The shear strain between [010] and [001] at which the band gap of NaLaTi2O6 (Amm2) reaches 2.23 eV, within 0.01 eV, is determined from PBE calculations performed with VASP 6.6.1. Runs could be performed at 0, +1.8, +3.6 and +5.4 % only.

The first run, at 0 %, gives 2.11 eV.

The value from the first run at an extreme setting was found to be too low, which left settings on one side only. +1.8 % was taken next and gave 2.15 eV.

A straight line through the last two runs reaches the target at about +5.4 %. The nearest available setting, +5.4 %, gives 2.23 eV.

The result falls within the tolerance, and the search was terminated at this point.